# TaP (I4_1md): tuning the volume per atom through the strain along [100] under uniaxial stress

The task is to find the strain along [100] under uniaxial stress that brings the volume per atom of TaP (I4_1md) to 15.359 Å³, within 0.010 Å³. Each run is a calculation with PBEsol in GPAW. Runs are possible at -4.5, -3, -1.5 and 0 %, and at no other setting.

At 0 %, the starting point, the value is 15.501 Å³. The current value is too high. We recall that stretching a crystal usually gives it more volume. This points to -3 % as the next setting, and the calculation gives 15.357 Å³. The result is close enough to 15.359 Å³. The search is complete after two runs. If we interpolate between the runs, exactly 15.359 Å³ corresponds to about -2.96 %.